Among 11 crystals that contain magnesium, the aim was to find one with an extinction coefficient at 193 nm of 0.450 within 0.080. The extinction coefficient at 193 nm was calculated for one candidate at a time with PBEsol in GPAW. Previously calculated values of the band gap for the candidates are summarised below.

```
candidate   structure  band gap (eV)
Mg5ZnO6         P-6m2            2.6
MgPb2SeS2      I4/mmm            0.9
Mg3ZnSe2S2       Cmm2            2.3
CaMg2AsN       P4/mmm            0.0
Mg2HgAs2         P3m1            0.0
MgAs2P2        P2_1/c            0.0
MgSiP2          I-42d            1.1
MgP4           P2_1/c            0.4
Mg2Cu2AsP       P-6m2            0.0
Mg4ZnCdO6       P-3m1            2.2
Mg2SiSnAs4        I-4            1.0
```

Earlier results for crystals that contain magnesium showed that those with a larger band gap mostly had a lower extinction coefficient at 193 nm. This guided the choice of candidates. The initial candidate, Mg2HgAs2, gave an extinction coefficient at 193 nm of 2.242. The result was too high, so a crystal with a larger band gap was chosen next: Mg4ZnCdO6, with a band gap of 2.2 eV. It gave 0.536. According to a linear estimate, the target corresponded to a band gap of about 2.3 eV. The next candidate was Mg3ZnSe2S2 (2.3 eV), which gave 1.656. The result of Mg3ZnSe2S2 did not follow the expected trend and moved away from the target. This indicated that the band gap did not account for everything, and the search proceeded. Since the value exceeded the target, the next candidate had a larger band gap. This was Mg5ZnO6 (2.6 eV), which gave 0.425. This matched the target of 0.450 within the tolerance, so this crystal was the one being looked for.